The target is a mean nearest-neighbour distance of 2.000 Å, with a tolerance of 0.020 Å, and the candidates are 12 crystals that contain niobium. Their mean nearest-neighbour distance is calculated individually with PBE in the unnamed plane-wave code.

The candidates are listed below with their mean atomic mass, which is known beforehand.

```
candidate              mean atomic mass (u)
NbSiO4 (Cmmm)                          30.8
HfTa2Nb3N6 (Cm)                        75.3
Ca4NbBiS8 (C2/m)                       51.3
NbCr2WN2 (P4/nmm)                      68.1
Ti2NbMo3N6 (P3m1)                      46.7
BaNb2O6 (P-31m)                        46.6
NbWMo2 (Heusler)                      117.2
Hf2NbN3 (I4/mmm)                       82.0
K2LaScNb4O12 (I4/mmm)                  41.3
TiNb2Mn3P6 (P-31m)                     48.7
LiNbAgSbO6 (R3)                        42.5
NbVO4 (Cmmm)                           34.6
```

Earlier results for crystals that contain niobium show that those with a higher mean atomic mass mostly have a larger mean nearest-neighbour distance. This guides the choice of the next candidate.

K2LaScNb4O12 is calculated first and gives 2.169 Å.

Too high a result calls for a lower mean atomic mass. The candidate NbSiO4, at 30.8 u, gives 1.840 Å.

Joining the two most recent results by a straight line indicates a mean atomic mass of about 35.9 u. Among those left, NbVO4 (34.6 u) lies nearest and gives 2.000 Å.

Since this crystal matches the target of 2.000 Å, the search concludes with it.